Calculations with PET-OMat-S+D3(BJ), run in UPET, are used to locate the biaxial strain in the (0001) plane at which the maximum zone-centre phonon frequency without LO shift of Ga2SeS (P-6m2) comes to 345 cm⁻¹, with a tolerance of 1 cm⁻¹. Calculations are available at -1.5, -1, -0.5 and 0 % and at no other settings.

A first calculation is made at 0 % and returns 337 cm⁻¹.

The first run was placed at one end of the range of settings, and its result came out too low. Only settings on one side are left to try, so the search moves to -1 %, which gives 345 cm⁻¹. The target of 345 cm⁻¹ is thereby met within the tolerance, after two runs in all.